Adjusting the biaxial strain in the (0001) plane to reach a set minimum optical phonon frequency in AlInAsP (P3m1)

The biaxial strain in the (0001) plane at which the minimum optical phonon frequency of AlInAsP (P3m1) attains 21.58 cm⁻¹, within 0.50 cm⁻¹, was located by means of GFN1-xTB calculations in tblite. Runs are available at -1, -0.5, 0, +0.5 and +1 % and at no other settings.

The search started at −1 %, where the value obtained was 11.86 cm⁻¹. An extreme setting was used for the first run, and its value fell short of the target. The remaining candidates therefore all lay to one side of it. Moving to −0.5 % gave 15.14 cm⁻¹.

The last two results, joined by a straight line, point to about +0.48 %. A calculation at the nearest available setting, +0.5 %, gave 19.82 cm⁻¹. A linear estimate based on the last two runs places the target near +0.88 %. We therefore calculated at +1 %, the closest available setting, and obtained 21.81 cm⁻¹. With this value inside the tolerance, the search was concluded.